### InAs (wurtzite): finding the right biaxial strain in the (0001) plane for a target density

Here's the question. At what biaxial strain in the (0001) plane does the density of InAs (wurtzite) reach 5.658 g/cm³, within 0.020 g/cm³? We answer it with PBEsol calculations in GPAW. The choices are -3, -2, -1 and 0 %. Those are the only settings we can run.

Start with 0 %. It comes out at 5.614 g/cm³. The last value was too low. We know stretching a crystal usually lowers its density. That tells us the side to search. −1 % is next, and it gives 5.694 g/cm³. Between −1 % and 0 % there is nothing else to try. The target 5.658 g/cm³ lies between them, yet both results miss the tolerance. We report −1 %, with 5.694 g/cm³, as the closest. A straight line between the two suggests −0.6 %.